Search over biaxial strain in the plane normal to [001] for a target pressure in Pt (fcc)

The question is at which biaxial strain in the plane normal to [001] the pressure of Pt (fcc) reaches −2.3 GPa, within 0.6 GPa. Calculations with PBE in the unnamed code answer it. Runs are available only at -4.58, -4.02, +0.22 and +1.78 %.

The search starts at −4.02 %. The result is 8.3 GPa. So far the result is too high. Because stretching a crystal lowers the pressure in it, the search moved to +0.22 %. That run gave −0.3 GPa. A straight line through the last two runs reaches the target at about +1.21 %. The nearest available setting is +1.78 %. It gives −2.1 GPa. This value lies close enough to the target of −2.3 GPa. The search is complete.